We search 13 crystals of space group I4/mmm that contain bismuth for an elastic constant C33 of 30.57 GPa, allowing 5.00 GPa. The elastic constant C33 of each candidate is computed separately with MACE-MPA-0 in MACE. Earlier calculations already provide the volume per atom for every candidate, listed here.

```
candidate  volume per atom (Å³)
CsLaBi                    46.72
NaYBi                     28.92
Bi2SeO2                   19.06
RbFe2Bi2                  25.58
Ba3Bi2O6                  19.96
Mg4Bi2O                   20.30
Bi2TeO2                   20.57
BaMnBiP                   27.07
YMnBi2                    25.86
Bi2SO2                    17.88
AgPt2BiO4                 13.89
RbLaBi                    42.85
BaRu2Bi2                  25.51
```

For crystals of space group I4/mmm that contain bismuth, earlier results link a larger volume per atom to a lower elastic constant C33 in most cases. Candidates are picked with this in mind. Starting with Ba3Bi2O6, we obtain 109.62 GPa. This is too high, so the next candidate has a larger volume per atom: BaMnBiP, with 27.07 Å³. It gives 70.88 GPa. Too high. The next choice is NaYBi, whose volume per atom of 28.92 Å³ is larger, and its result is 77.82 GPa. Contrary to the rule of thumb, the result for NaYBi is further from the target. So the volume per atom does not fully determine the outcome. The search goes on. Since the value is above the target, we turn to RbLaBi, with a larger volume per atom of 42.85 Å³. It returns 33.88 GPa. With this, the crystal that was looked for is found.